This entry identifies which of 12 crystals that contain boron has a density of 6.616 g/cm³, within 0.080 g/cm³. It calculates the density for one candidate at a time with MACE-MPA-0 in MACE.

Each candidate comes with a known mean atomic mass, given below.

| candidate | structure | mean atomic mass (u) |
|---|---|---|
| VB2 | P6/mmm | 24.2 |
| LiAgB2Se4 | I-4 | 56.5 |
| In5BP3N3 | Cm | 60.0 |
| Ti5NiSiPbB | Pm | 60.5 |
| Al2B4P3N3 | C2 | 19.3 |
| B3SbAs2 | P3m1 | 50.7 |
| Ga2InBSb4 | P3m1 | 94.0 |
| LaGa2BO6 | R32 | 38.5 |
| TiB2 | I4_1/amd | 23.2 |
| Zn2AgBO4 | I-42m | 39.2 |
| ScGa4BN6 | P3m1 | 34.9 |
| ScCo3B2 | P6/mmm | 40.6 |

Among crystals that contain boron, a higher mean atomic mass mostly goes with a higher density, according to earlier results. The search uses this to choose candidates.

The first result, for ScGa4BN6, is 5.189 g/cm³. The value is too low, so Ti5NiSiPbB, with a higher mean atomic mass of 60.5 u, comes next and gives 6.597 g/cm³. With this match, the search concludes after two runs.